The task is to find, among 14 crystals of space group P4/mmm, a crystal whose density is 6.7 g/cm³ within 0.2 g/cm³. Each candidate is calculated in turn with PBE, using the unnamed code.

The table lists the candidates together with their mean atomic masses, which are already known.

\begin{tabular}{lr}
\hline
candidate & mean atomic mass (u) \\
\hline
Na3Te4 & 83 \\
KTaH6 & 28 \\
GeP2S4 & 38 \\
SnPb5Se6 & 136 \\
MoP & 63 \\
CrMoGe4 & 73 \\
BBiTe3 & 121 \\
BP & 21 \\
LaF5 & 39 \\
MoPbS4 & 72 \\
TaW2Ge3 & 128 \\
MnSnO4 & 40 \\
Ga3Cl & 61 \\
Ge3Sn2 & 91 \\
\hline
\end{tabular}

Previous results for crystals of space group P4/mmm suggest that a higher mean atomic mass generally accompanies a higher density. The choice of candidate is guided by this. Take KTaH6 first. Its calculated density is 2.7 g/cm³. Since the value is too low, we choose Ge3Sn2, with a higher mean atomic mass of 91 u, and obtain 6.0 g/cm³. Too low, so a higher mean atomic mass is wanted. We take BBiTe3 (121 u), which yields 6.6 g/cm³. This is the crystal that meets the target of 6.7 g/cm³, and we stop after three runs.